There are 9 crystals of space group Amm2 that contain silicon to choose from, and the target is a density of states near the Fermi level of 0.78 states/eV per atom, within 0.02 states/eV per atom. Each candidate gets its own SCAN calculation in VASP. The structures themselves come from an earlier relaxation with r2SCAN.

The mean atomic mass of every candidate is already known and is listed below.

```
candidate	mean atomic mass (u)
Si3Ge2PbC2	57.59
Ti3W3Si4	80.75
Si3Ge2SnC2	46.53
Ti3Mo3Si4	54.38
Y2Re4SiGeC2	104.74
Ti2TaPd3Si3	75.58
ZrTiTa2Si2	92.86
Ti3Ta3Si4	79.88
Ti3Nb3Si4	53.47
```

A useful pattern holds for crystals of space group Amm2 that contain silicon in earlier results: a higher mean atomic mass mostly comes with a higher density of states near the Fermi level.

The search starts with Ti3Mo3Si4, which gives 0.66 states/eV per atom.

Since the value is below the target, Si3Ge2PbC2 follows, its mean atomic mass of 57.59 u being higher. It returns 0.23 states/eV per atom.

That result for Si3Ge2PbC2 does not fit the rule of thumb, showing that more than mean atomic mass is at play. More candidates remain to be tried. Since the value is below the target, ZrTiTa2Si2 follows, its mean atomic mass of 92.86 u being higher. It returns 0.79 states/eV per atom.

This crystal fits, and the search ends here.